**Screening of films with (11-20) faces for electron affinity**

Which of 12 films with (11-20) faces has an electron affinity of 1.40 eV, within 0.10 eV? The electron affinity is calculated for one candidate at a time with HSE06@PBE in GPAW 26.7.0. The crystal structures were relaxed beforehand with PBEsol. The table lists the band gap of each candidate as obtained in earlier calculations.

```
candidate        crystal structure                    film  band gap (eV)
BaSrPI(11-20)                  R3m                   9.2 Å            2.0
CdSe(11-20)               wurtzite                  10.8 Å            2.2
CaPbTe2(11-20)                   –  9 Å, Te at the surface            2.0
Cs2NaBr3(11-20)              P-3m1                   4.7 Å            5.2
Al3AsP2(11-20)                P3m1                   9.8 Å            1.6
ZnHgS2(11-20)                 P3m1                   7.9 Å            2.5
Na3LiS4(11-20)               P-6m2                   8.6 Å            2.4
AlInP2(11-20)                 P3m1                   6.0 Å            1.8
KLuF4(11-20)                  R-3m                   7.7 Å            8.8
Li4NCl(11-20)                 R-3m                   7.2 Å            2.5
Al2O3(11-20)                   R3m                   7.5 Å            5.0
NaSbTeSe(11-20)                R3m                  10.6 Å            1.2
```

Candidates are selected according to a trend among films with (11-20) faces: earlier results show that a larger band gap mostly goes with a smaller electron affinity. The first candidate, NaSbTeSe(11-20), gives an electron affinity of 3.57 eV. To lower the result, Cs2NaBr3(11-20), with a larger band gap of 5.2 eV, is calculated next: 1.33 eV. The search ends here, as this crystal fulfils the requirement.